Solution: picking one of the crystals that contain hafnium with a set formation energy

From 12 crystals that contain hafnium, find one with a formation energy of −0.6297 eV/atom, to within 0.1000 eV/atom. Candidates are calculated singly with r2SCAN in VASP. Each candidate's mean atomic mass is listed here:

<table>
<tr><th>candidate</th><th>structure</th><th>mean atomic mass (u)</th></tr>
<tr><td>HfTiRu2N2</td><td>Pm</td><td>76.09</td></tr>
<tr><td>HfSiO4</td><td>I4_1/amd</td><td>45.10</td></tr>
<tr><td>HfTiN2</td><td>R-3m</td><td>63.59</td></tr>
<tr><td>Mg4HfSiO8</td><td>F-43m</td><td>30.84</td></tr>
<tr><td>ZrHfTiAlN</td><td>Amm2</td><td>71.71</td></tr>
<tr><td>HfTaMo2</td><td>P4/mmm</td><td>137.84</td></tr>
<tr><td>Hf3SiO8</td><td>Immm</td><td>57.63</td></tr>
<tr><td>Hf3TiO8</td><td>C222</td><td>59.28</td></tr>
<tr><td>HfAl2Cu2SnO8</td><td>Imm2</td><td>43.30</td></tr>
<tr><td>Hf2GeSnO8</td><td>Cm</td><td>56.36</td></tr>
<tr><td>Hf2Ti3CN4</td><td>R-3m</td><td>56.86</td></tr>
<tr><td>ZrHfNb2O8</td><td>Cm</td><td>48.63</td></tr>
</table>

Since earlier results for crystals that contain hafnium mostly pair a higher mean atomic mass with a higher formation energy, this trend directs the search.

For HfSiO4, the first candidate, the calculation gives −3.5280 eV/atom.

Since the value is too low, the search moves to a higher mean atomic mass. The choice is HfTaMo2 (137.84 u), which gives −0.0730 eV/atom.

The result lies above the target, so HfTiRu2N2, whose mean atomic mass is lower at 76.09 u, is tried. It gives −0.6981 eV/atom.

Since this result meets the target within the tolerance, this crystal is the answer.